Target: an elastic constant C44 of 98 GPa, within 4 GPa, among 12 crystals that contain scandium. Each candidate is calculated separately with SevenNet-0+D3(BJ) in SevenNet 0.13.0.

Earlier calculations give the volume per atom of every candidate, listed below.

```
candidate,volume per atom (Å³)
Sc4AlN5 (R-3m),10.5
Sc2AsPO8 (I-4m2),11.2
ScSb3Te3Se3 (R3m),28.1
ScGa2InO6 (R3),11.1
ScAl2GaN4 (P-42m),11.6
Sc2Br3F3 (R3),22.9
Y2ScInN4 (R3m),13.2
YScGaN3 (P3m1),11.7
Sc3AlO6 (R3),10.9
Sc4ZrTi2O12 (R-3),11.3
Sc2CdO4 (spinel),13.1
Sc4Zr3O12 (R-3),12.2
```

The choice leans on earlier results for crystals that contain scandium, where a larger volume per atom has mostly meant a lower elastic constant C44.

1. Candidate 1 is Sc4ZrTi2O12, with an elastic constant C44 of 106 GPa.
2. Too high. Going to a larger volume per atom, I picked Sc4Zr3O12 (12.2 Å³), which gives 100 GPa.

So this crystal is the one, and no further candidates need checking.